Finding the share of Ta replaced by Hf that gives TaNb (P4/nmm) the wanted lattice parameter c

The goal is a lattice parameter c of 13.290 Å for TaNb (P4/nmm), within 0.005 Å. We change the share of Ta replaced by Hf and calculate the lattice parameter c with PET-OMat-S, using UPET. The available settings are 0, 6.25, 12.5 and 25 %. No other values can be used.

Run 1 is at 0 %. We get 13.277 Å. The first setting was at the edge of the range. Its result is too low. The remaining settings all lie on one side of it. Next comes 6.25 %, which gives 13.290 Å. This is close enough to 13.290 Å. We stop after two runs.